### Screening crystals that contain oxygen for a chosen volume per atom

The question is which of 11 crystals that contain oxygen has a volume per atom of 14.190 Å³, within 0.600 Å³. The volume per atom is calculated with PBEsol in the unnamed plane-wave code, one candidate at a time.

Already known for each candidate is the mean atomic mass, listed as follows.

```
candidate             mean atomic mass (u)
Hf3GeO8 (C2)                         61.34
CuScO2 (P6_3/mmc)                    35.12
LuAl2GaO6 (P4/mmm)                   39.47
Sr3ZrRhO7 (I4mm)                     47.42
CeTeO (half-Heusler)                 94.57
SiGeO4 (P-3m1)                       27.45
CdSiO3 (Imm2)                        37.70
LiGeBO4 (I-4)                        22.05
TiGeO4 (I-4m2)                       30.75
HgO (R3m)                           108.29
Zr4TeO7 (Pmm2)                       50.37
```

The choice is guided by earlier results for crystals that contain oxygen, in which the volume per atom is mostly larger where the mean atomic mass is higher. The first candidate is TiGeO4, with a volume per atom of 11.037 Å³. Since the result is too low, Sr3ZrRhO7 is taken next, with its higher mean atomic mass of 47.42 u. It gives 13.802 Å³. The result meets the target of 14.190 Å³ within the tolerance, so this is the crystal sought.